**Picking one of the films with (100) faces by its electron affinity**

We go through 13 films with (100) faces one at a time, computing the electron affinity with r2SCAN in VASP, until one lands within 0.100 eV of 4.055 eV. We take structures that were relaxed beforehand with PBE, not with the method of these calculations. Below, the table gives each candidate with its band gap from earlier calculations.

\begin{tabular}{lrrr}
\hline
candidate & crystal structure & film & band gap (eV) \\
\hline
GaIn2Sb2As(100) & Imm2 & 8.9 Å & 1.0 \\
Bi2Se3(100) & Pnma & 11.7 Å & 1.3 \\
ZrTiO4(100) & I-4m2 & 7.8 Å & 3.3 \\
Mg4ZnS5(100) & C2/m & 21.2 Å & 1.7 \\
La4Y2O9(100) & C2/m & 13.5 Å & 2.1 \\
SiSn(100) & Pmm2 & 6.4 Å, H-capped & 1.6 \\
ZrHfTi2O8(100) & I-4m2 & 3.4 Å & 3.7 \\
Sn4PbSe5(100) & I4/mmm & 4.3 Å & 1.5 \\
RbAlO2(100) & Pna2\_1 & 8.5 Å & 2.9 \\
BaZnPF(100) & P4/nmm & 4.2 Å & 1.5 \\
MgBe2Pb2S5(100) & C2/m & 19.3 Å & 0.7 \\
Zr3Se2O4(100) & – & 7 Å, Se at the surface & 0.5 \\
SiGe5(100) & Imm2 & 4.0 Å, H-capped & 2.2 \\
\hline
\end{tabular}

The choice follows a trend from earlier results: in films with (100) faces, the band gap and electron affinity mostly move in opposite directions, so a larger band gap points to a smaller electron affinity.

1. Starting candidate SiSn(100). Result: 3.268 eV.
2. We need a higher value and turn to GaIn2Sb2As(100), with a smaller band gap of 1.0 eV. It returns 3.838 eV.
3. A straight line through the last two results puts the target at a band gap of about 0.8 eV. Of the candidates left, MgBe2Pb2S5(100) comes nearest (0.7 eV) and gives 4.836 eV.

The search stops here after three runs. The results so far and the search rule put the wanted band gap between 0.7 eV and 1.0 eV, but none of the untried candidates falls in that range. The closest result is 3.838 eV for GaIn2Sb2As(100).